The question: which of 11 crystals of space group Pnma has a density of 3.98 g/cm³, within 0.30 g/cm³? We calculate the density with PBEsol in GPAW, one candidate at a time.

Each candidate's mean atomic mass is known in advance, and the table lists it.

```
candidate  mean atomic mass (u)
CsSnBr3                      98
Pt2Si                       139
NaZnF3                       29
HfPdSi                      104
PbCl2                        93
AlHO2                        15
CdSnO3                       56
KTaO3                        54
TiSO5                        23
SrSnO3                       51
SrGaIn                       91
```

Among crystals of space group Pnma, a higher mean atomic mass mostly goes with a higher density, according to earlier results. That helps us pick the next candidate.

The first candidate, AlHO2, comes out at 3.38 g/cm³. The value is too low. Going to a higher mean atomic mass, the next candidate is TiSO5 at 23 u, giving 2.75 g/cm³. The rule of thumb fails for TiSO5, whose result moves away from the target. The mean atomic mass is not everything, so the search goes on. Since the result is below the target, we pick NaZnF3, with a higher mean atomic mass of 29 u. Result: 4.12 g/cm³. This crystal meets the target, and we stop after three runs.